## Searching crystals of three elements for a wanted minimum direct gap

We search 12 crystals of three elements for a minimum direct gap of 3.2 eV, within 0.1 eV, using PBEsol+D3(BJ) calculations in SIESTA, one candidate after another. Known in advance is the mean atomic mass of each candidate, as listed here:

| candidate | structure | mean atomic mass (u) |
|---|---|---|
| CdZnS2 | P-4m2 | 60 |
| Mg5SeS4 | I-4m2 | 33 |
| Al2SeS | R3m | 41 |
| Al3As2P | Imm2 | 44 |
| Ga2InAs3 | Imm2 | 80 |
| Sr2IN | R-3m | 79 |
| MgCdSe2 | P-4m2 | 74 |
| KSbF6 | Fm-3m | 34 |
| CsPbCl3 | cubic perovskite | 89 |
| CdSnO3 | R32 | 56 |
| CdHg2S3 | Cm | 102 |
| ZnGeP2 | I-42d | 50 |

In earlier results for crystals of three elements, crystals with a higher mean atomic mass mostly show a smaller minimum direct gap. That is the rule used here to select candidates. We start with Al3As2P. Its minimum direct gap comes out as 1.5 eV. That is too low, so the next candidate should have a lower mean atomic mass: Mg5SeS4, with 33 u. It gives 3.1 eV. Here the search ends, since this is the crystal we wanted.